Which pressure gives ZnS (zinc blende) the maximum zone-centre phonon frequency without LO shift we want?

I want the maximum zone-centre phonon frequency without LO shift of ZnS (zinc blende) to come to 310.0 cm⁻¹, within 2.0 cm⁻¹, and I search for the pressure that achieves this with PBEsol calculations in VASP 6.6.1. For this exercise, runs are possible at 0, 1.5, 3 and 6 GPa only.

Starting at 0 GPa, I obtain 280.4 cm⁻¹.
Too low on the first run, at a setting that cannot be pushed further: so the remaining candidates all lie on one side. The next run uses 3 GPa and gives 297.0 cm⁻¹.
The linear estimate from the last two runs is about 5.3 GPa. I use 6 GPa, the nearest available setting, which gives 311.3 cm⁻¹.
The target is met at 6 GPa with 311.3 cm⁻¹, and I stop after three runs.

Here are all of these runs in one table, in the order I carried them out.

```
pressure (GPa),"max. phonon at Γ, no LO shift (cm⁻¹)"
0,280.4
3,297.0
6,311.3
```